# Finding the pressure at which Ba3ZrTi2O9 (Cmm2) reaches a target volume per atom

Which pressure gives Ba3ZrTi2O9 (Cmm2) a volume per atom of 13.458 Å³? We accept results within 0.050 Å³. The calculations use SIESTA with PW91. Only a fixed set of settings can be used. These are 0, 2.5, 5, 7.5 and 10 GPa.

Our first calculation is at 0 GPa. It yields 13.993 Å³. So far the result is too high. Because pressure lowers the volume per atom, the next setting is 5 GPa. It gives 13.493 Å³. It is within the tolerance. So two runs were enough to reach the target.